## Tuning the mean nearest-neighbour distance of LiZnPS4 (I-4) by pressure

A series of PET-MAD-S 1.6+D3(BJ) calculations in UPET was undertaken to establish the pressure at which the mean nearest-neighbour distance of LiZnPS4 (I-4) lies within 0.0020 Å of 2.1165 Å. Only the settings 0, 1.5, 3 and 4.5 GPa are open to calculation in the present work.

The initial run was made at 0 GPa and produced 2.1378 Å.

Because pressure usually brings the atoms closer together, a value that is too high indicates which side of the range to pursue. The run at 1.5 GPa was chosen on that basis and yields 2.1257 Å.

On a straight-line estimate through the last two results, the target lies at about 2.6 GPa. The next run was therefore made at 3 GPa, the nearest possible setting, and gave 2.1154 Å.

This value agrees with the target of 2.1165 Å within the tolerance, and the search ends here.

The table below gives the complete record of runs, arranged in the order in which they were made.

| pressure (GPa) | mean nearest-neighbour distance (Å) |
|---|---|
| 0 | 2.1378 |
| 1.5 | 2.1257 |
| 3 | 2.1154 |